**Finding a crystal with a set band gap among crystals of space group C2**

The search covers 12 crystals of space group C2. Target: a band gap of 4.4 eV, within 0.1 eV. Each candidate is calculated in turn, with PBEsol in GPAW 26.7.0. Earlier calculations supply the formation energy for each candidate. The table below gives them.

| candidate | formation energy (eV/atom) |
|---|---|
| BaLaBiI8 | -1.369 |
| Si3SO8 | -2.188 |
| Ag6HS2Cl | -0.052 |
| CsCdI2Br | -1.191 |
| Si4GeSnO12 | -2.334 |
| LiAgP2S6 | -0.391 |
| HfSi2Ge2Sn3O16 | -2.135 |
| Nb4P4Se3S | -0.853 |
| YScHf2O7 | -3.465 |
| Al3InHg2Te8 | -0.321 |
| Si2GePbO8 | -1.914 |
| SiCO4 | -1.900 |

Earlier results for crystals of space group C2 show a trend. Those with a higher formation energy mostly have a smaller band gap. This guides the choice. First up: Al3InHg2Te8, with a calculated band gap of 0.9 eV. Too low. Si4GeSnO12, with a lower formation energy of -2.334 eV/atom, comes next. It yields 3.7 eV. The result is too low. Next is YScHf2O7, with a lower formation energy (-3.465 eV/atom). It gives 4.5 eV. The result matches 4.4 eV. This crystal is the answer.